Searching crystals of three elements for a given maximum zone-centre phonon frequency without LO shift

The aim is to find, among 11 crystals of three elements, a crystal with a maximum zone-centre phonon frequency without LO shift of 1558.9 cm⁻¹ within 20.0 cm⁻¹. Candidates are calculated one after another with MACE-MPA-0+D3(BJ) in MACE.

The mean nearest-neighbour distance of each candidate is known from earlier calculations and is listed below.

```
candidate  structure  mean nearest-neighbour distance (Å)
Zr3GeO8         C222                                2.000
ScInO3      P6_3/mmc                                2.086
B4AsN3         P-6m2                                1.628
LiBiBr4         C2/m                                2.784
Al5SbAs4         R3m                                2.465
HfPt2Se6        C2/m                                2.543
Zn2PCl          P3m1                                2.341
WMoTe4            Cm                                2.711
K4IrO4          I4/m                                2.232
CaZn2P2        P-3m1                                2.514
NbBiO4          P2/c                                2.010
```

Within crystals of three elements, those with a larger mean nearest-neighbour distance have mostly shown a lower maximum zone-centre phonon frequency without LO shift in earlier results, and this guides the search.

First in line is Zr3GeO8, with a calculated value of 772.4 cm⁻¹.

Since the value is too low, we turn to B4AsN3, with a smaller mean nearest-neighbour distance of 1.628 Å. The result is 1560.0 cm⁻¹.

This crystal meets the target within the tolerance, which ends the search after two runs.